Crystals of two elements: search for a given bulk modulus

To find which of 8 crystals of two elements reaches a bulk modulus of 65 GPa within 6 GPa, we ran PBE+D3 calculations in VASP, one candidate at a time. Values of formation energy for all candidates were available from earlier calculations:

```
candidate    structure  formation energy (eV/atom)
Mg3P2            P-3m1                      -0.709
MgTe         rock salt                      -0.856
SiC           wurtzite                      -0.285
SiC        zinc blende                      -0.288
SiC             P6_3mc                      -0.289
ZnSe         NiAs type                      -0.410
ZnSe       zinc blende                      -0.704
BP         zinc blende                      -0.463
```

Earlier results had shown that, for crystals of two elements, the formation energy and bulk modulus mostly rise together, a higher formation energy going with a higher bulk modulus. This informed the choice.

1. First calculated was SiC (P6_3mc), with a bulk modulus of 218 GPa.
2. This was too high, so a crystal with a lower formation energy came next: Mg3P2, whose formation energy is -0.709 eV/atom. It gave 66 GPa.

So this was the crystal in question, found after two runs.